We looked among 9 crystals of space group P3_121 for one whose minimum direct gap came to 0.976 eV, within 0.200 eV, calculating one candidate after another with PBE in VASP.

Below are the candidates together with their volume per atom, as found in earlier calculations.

```
candidate  volume per atom (Å³)
BPO4                       10.0
GaBiO4                     16.9
BSbO4                      12.1
AlBiO4                     16.7
HfO2                       24.9
BNO4                        7.8
BAsO4                      10.9
BeF2                       11.9
GaAsO4                     14.7
```

Earlier results for crystals of space group P3_121 showed that those with a larger volume per atom mostly had a smaller minimum direct gap, and this guided the choice.

The search began with GaAsO4, which gave 3.124 eV. That was too high, so the next candidate had a larger volume per atom: AlBiO4, with 16.7 Å³. It gave 1.248 eV. According to a linear estimate, the target corresponded to a volume per atom of about 17.0 Å³. The best match left was GaBiO4, at 16.9 Å³, giving 1.029 eV. That was close enough to 0.976 eV, so this crystal was the one the search had been looking for. It took three runs.